The band gap of crystals that contain scandium: looking for a target value

The target is a band gap of 3.397 eV, within 0.200 eV, among 11 crystals that contain scandium. Calculations with r2SCAN in VASP 6.6.1 were done for one candidate at a time. For each of the candidates, the mean nearest-neighbour distance is known from previous calculations. These values are given below.

\begin{tabular}{lrr}
\hline
candidate & structure & mean nearest-neighbour distance (Å) \\
\hline
ScAlIn2N4 & R-3m & 2.2109 \\
Ba2ScNbSe6 & Fm-3m & 2.7801 \\
Sc8Te & P-62m & 3.0589 \\
ScAlGeO & R-3m & 2.1185 \\
YScAl2O6 & P2\_1/c & 1.8361 \\
ScAl2GaN4 & P-42m & 1.9381 \\
Y2Sc2InN5 & C2/m & 2.2872 \\
Sc4InBN6 & P3m1 & 1.9781 \\
CsScTl2F6 & I4/m & 2.2613 \\
ScH3C3O6 & R3m & 1.2583 \\
ScAgSe2 & P2\_12\_12\_1 & 2.6983 \\
\hline
\end{tabular}

Previous results indicate that, for crystals that contain scandium, those with a larger mean nearest-neighbour distance tend to have a smaller band gap. I used this to select the candidates. For the first candidate, Ba2ScNbSe6, the band gap is 0.000 eV. As this is too low, a crystal with a smaller mean nearest-neighbour distance was needed, and YScAl2O6, at 1.8361 Å, gives 3.891 eV. A linear estimate based on the last two results suggests a mean nearest-neighbour distance of about 1.9559 Å. Of the remaining crystals, ScAl2GaN4 (1.9381 Å) lies nearest to this, and its result is 3.470 eV. This is close enough to 3.397 eV to meet the tolerance, so this crystal is the one that was wanted.